Selecting from crystals of two elements by net spin moment per atom

Among 15 crystals of two elements, the aim is to find a crystal with a net spin moment per atom of 1.4 μB, within 0.1 μB. Each candidate is calculated in turn, using PBEsol in FLEUR MaX-R8.1. Before these calculations, the crystal structures had been relaxed with a different method, LDA.

Earlier calculations already provide the density of states near the Fermi level for every candidate, and these values are collected in the following table.

```
candidate	structure	DOS within 0.2 eV of the Fermi level (states/eV per atom)
MnFe	CsCl type	1.1
GdSc	CsCl type	1.4
Co2Pd	CdI2 type	0.8
Fe4C	Pm-3m	1.2
NiPt	R-3m	1.4
Ni6Pt	C2/m	1.6
ErCd	CsCl type	8.3
FeCo	CsCl type	0.8
Fe4P	Pm-3m	1.3
TmHg	CsCl type	4.2
Fe4As	Pm-3m	1.1
GdN	rock salt	0.1
TmCd	CsCl type	4.1
FeNi	CsCl type	1.5
GdZn	CsCl type	0.9
```

Among crystals of two elements, earlier results show that those with a higher density of states near the Fermi level mostly have a smaller net spin moment per atom. This guides the choice of the next candidate.

The first candidate is GdZn, whose net spin moment per atom comes out as 3.8 μB. With the last result too high, TmHg is chosen next for its higher density of states near the Fermi level of 4.2 states/eV per atom. Its calculation gives 0.6 μB. The linear estimate from the last two results is a density of states near the Fermi level of about 3.4 states/eV per atom. Among those left, TmCd lies closest (4.1 states/eV per atom) and gives 0.6 μB. Since the result lies below the target, a crystal with a lower density of states near the Fermi level is taken next: Ni6Pt, at 1.6 states/eV per atom, which gives 0.6 μB. This is too low, so the next candidate should have a lower density of states near the Fermi level. The choice is MnFe, whose density of states near the Fermi level is 1.1 states/eV per atom, and it gives 1.5 μB. Since the result lies within the tolerance around the target of 1.4 μB, this crystal is the one sought, and the search is complete.